Which of 8 crystals of space group I-4m2 that contain arsenic comes to an elastic constant C33 of 90.3 GPa, give or take 1.0 GPa? To find out, PET-MAD-S 1.6+D3(BJ) calculations in UPET are run for one candidate at a time.

Earlier calculations give the volume per atom of each candidate, as listed in the table below.

```
candidate	volume per atom (Å³)
GaIn2As2N	21.5
Al2BAsP2	17.8
In3As2P	27.1
Al2InAs3	24.3
In5SbAs4	29.2
AlGa2As3	22.5
Al5As3P2	21.6
Ga3In2SbAs4	25.7
```

Earlier results for crystals of space group I-4m2 that contain arsenic show that those with a larger volume per atom mostly have a lower elastic constant C33, and this guides the choice of candidates. Starting with Al2BAsP2, the calculation gives 189.1 GPa. To bring the result down, a crystal with a larger volume per atom is needed, and In3As2P, with a volume per atom of 27.1 Å³, gives 81.8 GPa. Following a straight line through the last two results, the target should lie at a volume per atom of about 26.4 Å³. The nearest candidate still available is Ga3In2SbAs4, with 25.7 Å³, and it gives 89.7 GPa. With this the result falls inside the tolerance, which identifies the crystal that was looked for.